The search seeks, among 12 crystals that contain sodium, one with a minimum direct gap of 4.974 eV to within 0.100 eV, calculating each candidate in turn with PBE in GPAW. Structures had previously been relaxed with PBEsol.

The candidates, with their known mean atomic mass:

<table>
<tr><th>candidate</th><th>mean atomic mass (u)</th></tr>
<tr><td>Na2LuAgI6 (Fm-3m)</td><td>109.0</td></tr>
<tr><td>NaTlF2 (R-3m)</td><td>66.3</td></tr>
<tr><td>NaLiSb2F12 (R-3m)</td><td>31.3</td></tr>
<tr><td>NaMgF3 (Pnma)</td><td>20.9</td></tr>
<tr><td>NaPN2 (I-42d)</td><td>20.5</td></tr>
<tr><td>NaLaHf2O6 (P4/mmm)</td><td>61.5</td></tr>
<tr><td>Na2PtH4 (I4/mmm)</td><td>35.0</td></tr>
<tr><td>NaAgCl2 (P4/mmm)</td><td>50.4</td></tr>
<tr><td>NaTaO3 (R-3)</td><td>50.4</td></tr>
<tr><td>Na3ZnCl5 (I4/mcm)</td><td>34.6</td></tr>
<tr><td>Na3TaNb2O9 (Cm)</td><td>38.6</td></tr>
<tr><td>NaNbO3 (R-3)</td><td>32.8</td></tr>
</table>

For crystals that contain sodium, earlier results indicate that the minimum direct gap mostly falls as the mean atomic mass rises: a higher mean atomic mass usually means a smaller minimum direct gap. This informs the selection. For NaTlF2, the first candidate, the minimum direct gap comes out as 2.836 eV. To raise the result, NaLiSb2F12, with a lower mean atomic mass of 31.3 u, is calculated next: 5.034 eV. This meets the target of 4.974 eV within the tolerance, so the crystal is the one looked for.